The ionisation energy of films with (110) faces: finding a match to a target

With PW91 in VASP, the ionisation energy of 10 films with (110) faces is calculated in turn to find one within 0.1 eV of 5.2 eV. These calculations use structures previously relaxed with PBEsol.

For each candidate, the band gap is known from earlier calculations:

```
candidate     crystal structure                     film  band gap (eV)
InAlN2(110)               I-42d                    8.3 Å          0.949
MgS(110)              rock salt                    5.5 Å          0.799
AlN(110)                      –  11 Å, Al at the surface          2.597
ZnTe(110)           zinc blende                   15.0 Å          1.664
ZrSiO4(110)               F-43m                   11.7 Å          1.049
HfSiO4(110)            I4_1/amd                   11.6 Å          4.623
Al5B2N7(110)                  –   11 Å, B at the surface          1.301
SrTe(110)             rock salt                    7.0 Å          1.018
Si3GeC2(110)             C222_1                   13.6 Å          0.587
TiTaO4(110)              I4_1md                    9.5 Å          0.169
```

For films with (110) faces, earlier results link a larger band gap to a higher ionisation energy in most cases, which guides the choice of candidate.

For TiTaO4(110), the first candidate, the ionisation energy is 4.7 eV. Too low. Moving to a larger band gap, the next candidate is MgS(110) (0.799 eV), which yields 4.7 eV. The value is too low, so Al5B2N7(110) is tried next for its larger band gap of 1.301 eV. It gives 6.5 eV. The last two results, joined by a straight line, suggest a band gap of about 0.938 eV. Among the rest, InAlN2(110) (0.949 eV) is nearest. It gives 5.3 eV. This crystal is the one looked for, found after four runs.